Finding the biaxial strain in the (001) plane that gives AlCu3 (Pmmn) a target density

Using PBEsol in VASP 6.6.1, we looked for the biaxial strain in the (001) plane at which the density of AlCu3 (Pmmn) equals 7.78 g/cm³ to within 0.01 g/cm³. The settings open to us are -3, -2, -1 and 0 %, and no runs are possible in between.

A first run at 0 % comes out at 7.54 g/cm³. Our current value is too low. Physics points the way here: stretching a crystal usually lowers its density. Following that, we moved to −2 % and obtained 7.70 g/cm³. Fitting a straight line through the two most recent results gives about −3.0 %, and the nearest setting, −3 %, yields 7.79 g/cm³. This lies within the tolerance of the target, so the search ends here, after three runs.